### MgGeO3 (C2/m): the thickness of a film with (001) faces that gives a wanted ionisation energy

At which thickness of a film with (001) faces does the ionisation energy of MgGeO3 (C2/m) reach 6.582 eV, within 0.003 eV? Calculations with r2SCAN in the unnamed code answer this. All crystal structures had been relaxed with PBE before these calculations. The possible settings are 5.7, 11.5, 17.2 and 22.9 Å, and no others.

At 17.2 Å, the starting value is 6.590 eV. This exceeds the target, but a single run cannot show the direction. At 5.7 Å, the second run yields 6.917 eV. The last step went the wrong way, so the next run is at 22.9 Å, on the other side. It gives 6.583 eV. The result is within tolerance, which ends the search after three runs.